Which of the crystals that contain aluminium meets a target effective hole mass

Calculations with PBEsol in FLEUR search 8 crystals that contain aluminium for an effective hole mass of 0.937 mₑ, within 0.020 mₑ, one candidate at a time. We take the geometries from an earlier relaxation with PBE.

The table below collects the minimum direct gap of every candidate, taken from earlier calculations.

<table>
<tr><th>candidate</th><th>structure</th><th>minimum direct gap (eV)</th></tr>
<tr><td>Sc3Al3Ga2N8</td><td>P3m1</td><td>2.557</td></tr>
<tr><td>AlB3N4</td><td>P3m1</td><td>4.811</td></tr>
<tr><td>Sc6AlInN8</td><td>Pmmm</td><td>0.463</td></tr>
<tr><td>Al2SbAs</td><td>R3m</td><td>0.312</td></tr>
<tr><td>Al4P3N</td><td>P-43m</td><td>0.541</td></tr>
<tr><td>Al3AsP2</td><td>P3m1</td><td>2.260</td></tr>
<tr><td>AlGaInP3</td><td>Imm2</td><td>1.274</td></tr>
<tr><td>Al3As2P</td><td>P3m1</td><td>1.935</td></tr>
</table>

The choice follows a trend from earlier results for crystals that contain aluminium: those with a larger minimum direct gap mostly have a larger effective hole mass. First in line is Al4P3N, with a calculated effective hole mass of 0.402 mₑ. Since the value is too low, the search moves to Sc3Al3Ga2N8, whose minimum direct gap is larger at 2.557 eV. Its result is 0.635 mₑ. The value lies below the target, and AlB3N4, with a larger minimum direct gap of 4.811 eV, comes next. The calculation yields 0.948 mₑ. This meets the target of 0.937 mₑ, so this crystal is the one sought.